### Finding the biaxial strain in the (0001) plane at which Ge3Sn (P6_3mc) reaches a target strain normal to the plane

We determine at what biaxial strain in the (0001) plane the strain normal to the plane of Ge3Sn (P6_3mc) comes to -0.42 % within a tolerance of 0.04 %. The calculations are carried out with r2SCAN in the unnamed code. Only the settings -1, -0.5, +0.5 and +1 % are admissible in the runs, which means that the search proceeds over these values alone.

At +0.5 %, the starting point of the search, the result is -0.28 %. As the current result is too high and a crystal that is stretched in a plane usually gets thinner across it, the search continues on the side this indicates, with +1 %. That run gives -0.44 %. That is close enough to the target, so the search stops at this point, having taken two runs. If the runs are interpolated, the setting at which the value is exactly -0.42 % comes to about +0.937 %.